Searching crystals that contain silver for a target transverse speed of sound

Among 12 crystals that contain silver, one with a transverse speed of sound of 1.541 km/s (tolerance 0.050 km/s) is wanted. Candidates are calculated singly with PET-OMAD-S in UPET. The candidates and their known mean atomic masses are listed here.

\begin{tabular}{lrr}
\hline
candidate & structure & mean atomic mass (u) \\
\hline
InAg6Si & P4/mmm & 98.8 \\
TiGa2Ag & P4/mmm & 73.8 \\
Y3InAg2 & P-3m1 & 99.5 \\
MgAgSb & half-Heusler & 84.6 \\
Y3Mg3CuAg2 & Amm2 & 68.8 \\
Y3In2Ag & P-3m1 & 100.7 \\
CsAg2I3 & Cmcm & 121.6 \\
YAg2PS4 & C2/m & 58.0 \\
Ag2O & CdI2 type & 77.2 \\
Cu2Ag2TeSe & P4mm & 91.6 \\
SrAgP & P6\_3/mmc & 75.5 \\
InAg2Au & P-3m1 & 131.9 \\
\hline
\end{tabular}

Previous results for crystals that contain silver show mean atomic mass and transverse speed of sound moving in opposite directions in most cases, with a higher mean atomic mass usually paired with a lower transverse speed of sound. This guides the selection.

First, Cu2Ag2TeSe is calculated, giving a transverse speed of sound of 0.901 km/s. Since the value is too low, we choose Y3Mg3CuAg2, whose mean atomic mass is lower at 68.8 u. The result is 1.979 km/s. A linear estimate from the last two results points to a mean atomic mass near 78.1 u. The closest remaining candidate is Ag2O, at 77.2 u, with a result of 1.846 km/s. Too high. The next candidate, MgAgSb, has a higher mean atomic mass of 84.6 u and gives 1.564 km/s. This crystal meets the target of 1.541 km/s within tolerance, so the search stops.